Adjusting pressure to reach a chosen volume per atom in AuBr (I4_1/amd)

Aim: find the pressure at which the volume per atom of AuBr (I4_1/amd) reaches 24.67 Å³, within 0.40 Å³. Calculations with PBE in ABINIT 10.8.3 answer this. Runs are possible only at 0, 2, 4 and 6 GPa.

Start at 0 GPa. The run gives 32.40 Å³. The value is too high. We know that pressure lowers the volume per atom. So we move to 2 GPa. The result is 28.02 Å³. From the last two runs, a straight line puts the target at about 3.5 GPa. At 4 GPa, the closest setting, the run gives 25.86 Å³. The last two runs define a straight line. It meets the target near 5.1 GPa. The closest setting is 6 GPa, which gives 24.42 Å³. The result is close enough to the target. No further run is needed.